Target: a minimum direct gap of 5.8 eV, within 0.1 eV. Candidates: 11 crystals that contain rubidium. Each is calculated in turn with TPSS in VASP 6.6.1. Relaxation of the structures was done earlier, with PBEsol.

The mean atomic mass is known for all candidates and is given here.

```
candidate            mean atomic mass (u)
CsRbIn2BrCl5 (Imm2)                  70.5
RbKBrF (Pmmm)                        55.9
CsRbTl2BrCl5 (Imm2)                  88.4
RbH (rock salt)                      43.2
RbLaS2 (R-3m)                        72.1
CsRbAl2BrCl5 (Imm2)                  52.9
RbYCdN2 (P-4m2)                      63.0
Rb2LuYMg8Sb8 (C2/m)                  80.2
CsRbGa2BrCl5 (Imm2)                  61.5
RbLiTa2O6 (P4/mmm)                   55.0
Rb2BaMgP2O8 (P-3m1)                  37.3
```

For crystals that contain rubidium, earlier results indicate that the minimum direct gap is mostly smaller where the mean atomic mass is higher. The search uses this to decide which candidate to try. CsRbIn2BrCl5 is calculated first. It gives 1.8 eV. Too low. Next is a crystal with a lower mean atomic mass, Rb2BaMgP2O8 at 37.3 u. Result: 5.8 eV. This is the crystal searched for. The search ends.